The volume per atom of Al2GaAs3 (P3m1) as a function of biaxial strain in the (11-20) plane

I looked for the biaxial strain in the (11-20) plane at which Al2GaAs3 (P3m1) has a volume per atom of 24.2 Å³, allowing 0.1 Å³ either way, and used PET-OMat-S in UPET 0.3.1 for every run. The available settings are 0, +0.8, +1.6 and +2.4 %. No runs are possible between or beyond these values.

The search began at 0 %, with a result of 23.6 Å³.

At this point the result was too low. It is known that stretching a crystal usually gives it more volume, and that told me which side to search on. The next setting was +1.6 %, with a result of 24.2 Å³.

Since this lies within the tolerance, no further runs were needed. The search took two runs in total.